We are looking for a crystal among 11 films that contain tellurium whose ionisation energy is 5.258 eV, give or take 0.040 eV. Each candidate is calculated separately with PBEsol in VASP. The crystal structures had been relaxed with PBE before these calculations.

The table below lists the band gap of each candidate, taken from earlier calculations.

```
candidate          crystal structure                     film  band gap (eV)
Bi2TeO2(101)                  I4/mmm                    3.8 Å          0.901
Zn3Te2S(100)                   I-4m2                    6.3 Å          1.336
As2Te3(100)                     C2/m                   20.9 Å          0.476
ZnTe(110)                zinc blende                   19.7 Å          1.335
GeTe(001)                       Pnma                    6.4 Å          0.655
Pb3TeSe2(100)                   Immm                   12.8 Å          0.975
MgCdTe2(11-20)                  P3m1                    9.3 Å          1.936
BaCd2TeC(11-20)                 P3m1                    8.8 Å          0.650
GeSn2Te2Se(11-20)               P3m1                    6.5 Å          0.533
Ga4TeSe5(010)                      –  12 Å, Te at the surface          1.112
Cd2TeSe(11-20)                   R3m                    9.1 Å          1.257
```

Earlier results for films that contain tellurium show that those with a larger band gap mostly have a higher ionisation energy. We use this to guide the choice.

We start with Pb3TeSe2(100), which gives 4.648 eV. That is too low, so we move to a crystal with a larger band gap: Zn3Te2S(100), at 1.336 eV. It gives 5.253 eV. That matches the target within the tolerance, and the search ends with this crystal.